# Tuning the volume per atom of Er2BiO2 (I4/mmm) through the biaxial strain in the (100) plane

Here the task is to find which biaxial strain in the (100) plane gives Er2BiO2 (I4/mmm) a volume per atom of 19.93 Å³, within 0.04 Å³, and PBEsol calculations in VASP do the work. Keep in mind, though, that runs are possible at -1.5, -0.75, 0, +0.75 and +1.5 % and nowhere in between.

Our opening run at +1.5 % yields 20.34 Å³. The value so far is too high, and since stretching a crystal usually gives it more volume, the next setting to try is +0.75 %, which gives 20.12 Å³. Drawing a straight line through the last two points puts the target near +0.10 %, so we go to 0 %, the closest available setting, and get 19.93 Å³. At 0 % the result is 19.93 Å³, close enough to 19.93 Å³, and the search ends after three runs.